Which of 11 point defects in crystals that contain tungsten has a change in volume per atom of −0.60 %, within 0.10 %? We calculate the change in volume per atom one candidate at a time with PBE+D3(BJ) in GPAW 26.7.0.

From earlier calculations, the candidates have the following distances to the site's neighbours:

| candidate | crystal structure | defect | mean distance to neighbours (Å) |
|---|---|---|---|
| TaWSe3S | P3m1 | 25% Nb | 2.5252 |
| NbWTeSe3 | P3m1 | Sb-doped, cell of 24 atoms | 2.7420 |
| W4SeS7 | Cm | 14.3% P | 2.4255 |
| NbWSe4 | P-6m2 | V-doped, cell of 24 atoms | 2.5019 |
| WMoSe2S2 | P3m1 | I-doped, +1.5% biaxial strain in the (0001) plane, cell of 24 atoms | 2.7726 |
| W3Se2S4 | P3m1 | I-doped, cell of 36 atoms | 2.7991 |
| WMoTeS3 | P3m1 | Re-doped, cell of 24 atoms | 2.5449 |
| W3MoSe6S2 | P3m1 | I-doped, cell of 36 atoms | 2.7824 |
| W3MoSe8 | Pmm2 | Te-doped, cell of 24 atoms | 2.7010 |
| WMoSeS3 | P3m1 | Nb-doped, cell of 36 atoms | 2.4935 |
| HfTaW2Se8 | P-6m2 | 12.5% P | 2.6470 |

Earlier results for point defects in crystals that contain tungsten show that a larger distance to the site's neighbours mostly goes with a larger change in volume per atom, which guides the choice. First, TaWSe3S with 25% Nb is calculated: 0.88 %. The value is too high. W4SeS7 with 14.3% P, with a smaller distance to the site's neighbours (2.4255 Å), gives −1.13 %. From a straight line through the last two points, the target lies at a distance to the site's neighbours near 2.4518 Å. We calculate Nb-doped WMoSeS3 (2.4935 Å) and obtain 0.38 %. No untried candidate has a distance to the site's neighbours between 2.4255 Å and 2.4935 Å, the interval implied by the results so far and by the rule guiding the search. The search therefore ends without a match. The closest result is −1.13 %, for W4SeS7 with 14.3% P.